## Search among crystals of three elements for a target effective hole mass

Which of 9 crystals of three elements has an effective hole mass of 1.249 mₑ within 0.050 mₑ? Candidates are calculated one after the other with mTASK in VASP. All calculations used geometries relaxed beforehand with HSE06.

Values of minimum direct gap for each candidate, from earlier calculations, are listed below.

| candidate | structure | minimum direct gap (eV) |
|---|---|---|
| ScAgO2 | R-3m | 4.1 |
| Ag2SiTe3 | Cmc2_1 | 1.5 |
| Ba3SnO4 | Amm2 | 3.7 |
| CdSiP2 | I-42d | 2.3 |
| TaAgO3 | cubic perovskite | 3.1 |
| Hf2CN4 | P-3m1 | 3.7 |
| LiScO2 | R-3m | 6.6 |
| Zn2SiO4 | Cmmm | 3.6 |
| ScAuO2 | R-3m | 3.1 |

For crystals of three elements, earlier results indicate that a larger minimum direct gap mostly goes with a larger effective hole mass. The next candidate is chosen on this basis.

The search starts with Ag2SiTe3, which gives 0.529 mₑ.

Too low. Moving to a larger minimum direct gap, the next run is Zn2SiO4 (minimum direct gap 3.6 eV), with a result of 0.810 mₑ.

Below target. Next is ScAgO2, with a larger minimum direct gap (4.1 eV). Result: 0.748 mₑ.

For ScAgO2, the value shifted in the wrong direction. The minimum direct gap therefore does not determine the result alone, and further candidates are needed. Since the value is below the target, LiScO2 is chosen next for its larger minimum direct gap of 6.6 eV. It yields 1.230 mₑ.

The crystal therefore matches the target, and no further candidates are needed.